The task is to find a biaxial strain in the (001) plane for TiVSi4 (F222). At that biaxial strain in the (001) plane, the volume per atom should be 13.50 Å³, within 0.06 Å³. Calculations with MACE-MPA-0 in MACE 0.3.16 answer this. The settings at which a calculation may be performed are restricted to -3, -1.5, 0, +1.5 and +3 %.

A first calculation at −1.5 % gives 12.91 Å³. So far the result was too low. It is known that stretching a crystal usually gives it more volume. That pointed to +1.5 % as the next setting. The run gave 13.54 Å³.

The target is 13.50 Å³, and this is within the tolerance. We stop here. Exactly 13.50 Å³ lies at about +1.31 %. This follows from interpolating between the runs.